Search for a target formation energy among crystals that contain iron

Among 14 crystals that contain iron, a crystal with a formation energy of -1.26 eV/atom, within 0.07 eV/atom, is sought. Candidates are calculated one after another with PBEsol, using VASP.

For each candidate, the mean nearest-neighbour distance has already been calculated. The values are as follows.

```
candidate         structure  mean nearest-neighbour distance (Å)
Fe2Ge              P6_3/mmc                               2.3805
Fe3Ni2Re3              Amm2                               2.5067
Sc2Fe                I4/mcm                               2.6681
FeSbSe3                 R3c                               2.4823
FeCo2O4              spinel                               1.9116
Fe2Ni9Pt               Cmmm                               2.4483
CdFePtPb               P4mm                               2.8124
ZrFePb                 Ima2                               2.6172
FeAg                   Cmmm                               2.6142
FeAgS2O8               C2/m                               1.5824
ZrTiFe2Pb2Bi2O12         C2                               1.9915
FeSbO3                  R3m                               1.9548
Fe11NiPt4              Pmmm                               2.5744
GaFeO3                  R-3                               1.9333
```

Earlier results for crystals that contain iron show that those with a larger mean nearest-neighbour distance mostly have a higher formation energy. This guides the choice of candidates.

For Fe2Ge, the first candidate, the result is -0.10 eV/atom. The result lies above the target. Moving to a smaller mean nearest-neighbour distance, the next candidate is FeCo2O4 (1.9116 Å), which gives -1.17 eV/atom. This is above the target, so a crystal with a smaller mean nearest-neighbour distance is taken next. The choice is FeAgS2O8, whose mean nearest-neighbour distance is 1.5824 Å, and it gives -1.25 eV/atom. This crystal is therefore the one sought, and the search ends here.